We determine the share of Sn replaced by C at which TiFe2Sn (Heusler) has a lattice parameter a of 5.90 Å. The tolerance is 0.03 Å. Calculations use LDA as implemented in the unnamed plane-wave code. Calculations are available only at 0, 25, 75 and 100 %.

At 75 %, the first calculation yields 5.46 Å. The first value is too low. To learn which way to move, we run at 25 %. This gives 5.77 Å. We draw a straight line through the last two results. It reaches the target at about 4 %. At 0 %, the nearest option, we obtain 5.90 Å. It matches 5.90 Å within the tolerance. The search ends after three runs.